The aim here is a volume per atom of 25.971 Å³ for In5AsP4 (I-4), to within 0.100 Å³, by adjusting the pressure. Each trial is a calculation with PBE+D3 in SIESTA. It helps to keep in mind that the calculations cover just 0, 2, 4 and 6 GPa, and nothing beyond these settings.

The search opens at 6 GPa, with a result of 24.701 Å³.

The value so far is too low. Since pressure lowers the volume per atom, the next setting to try is 2 GPa, on the side this points to. It gives 26.009 Å³.

This result is within the tolerance, which brings the search to an end.

An interpolation between the runs suggests that the value would be exactly 25.971 Å³ at about 2.12 GPa.